Finding the biaxial strain in the (0001) plane that gives Sr5Al9 (R-3m) a target strain normal to the plane

You vary the biaxial strain in the (0001) plane for Sr5Al9 (R-3m) until its strain normal to the plane comes to 0.76 % within 0.10 %. The calculations run in UPET 0.3.1 with PET-OMAD-S. Only the settings -2, -1, +1 and +2 % are available for runs.

Run one uses +2 % and returns -0.93 %.

So far the result is too low. We know that a crystal that is stretched in a plane usually gets thinner across it. This tells us which side to search, and the next run uses -1 %, which gives 0.47 %.

A straight line through the last two runs reaches the target at about -1.6 %. The nearest available setting is -2 %, which gives 1.20 %.

The target of 0.76 % lies between the results for -2 % and -1 %, which are neighbours among the available settings. Neither result falls within the tolerance, so the search ends without a match. The closest is -1 % with 0.47 %, and linear interpolation puts the target at about -1.4 %.